# Screening of point defects in crystals that contain selenium for a chosen change in volume per atom

Among 12 point defects in crystals that contain selenium, we search for one with a change in volume per atom of 2.37 % within 0.20 %. Candidates are computed one by one using rev-vdW-DF2 in VASP.

Previously calculated values of the distance to the site's neighbours for all candidates are collected in the table that follows.

```
candidate  crystal structure                      defect  mean distance to neighbours (Å)
TaSnSeS3                  Pm  Ga-doped, cell of 24 atoms                           2.5814
WMoTe3Se               P-3m1   S-doped, cell of 36 atoms                           2.4151
TaWSe4                 P-6m2   I-doped, cell of 24 atoms                           2.8340
NbWTe2Se2               P3m1                    12.5% As                           2.5566
Mo4Te5Se3               P3m1  Sb-doped, cell of 36 atoms                           2.8741
Pt4Se7S                   Pm                    14.3% As                           2.5265
W2Se3S                  P3m1                    8.33% As                           2.5459
TaWTe2Se2              P-6m2  Al-doped, cell of 24 atoms                           2.7412
NbWSe4                 P-6m2  Cl-doped, cell of 24 atoms                           2.4983
TaMoTeSe3               P3m1                    16.7% Sb                           2.9683
TiSe2              CdI2 type  As-doped, cell of 27 atoms                           2.5554
WMoSe4                  Pmmn                    12.5% Bi                           2.9202
```

Guided by earlier results for point defects in crystals that contain selenium, in which a larger distance to the site's neighbours mostly accompanies a larger change in volume per atom, the search picks candidates accordingly. The calculation for As-doped TiSe2 comes first and returns -0.82 %. Since the value is too low, Sb-doped Mo4Te5Se3 is tried next, having a larger distance to the site's neighbours of 2.8741 Å. It yields 2.39 %. The result matches the target of 2.37 %, so this crystal is the one sought.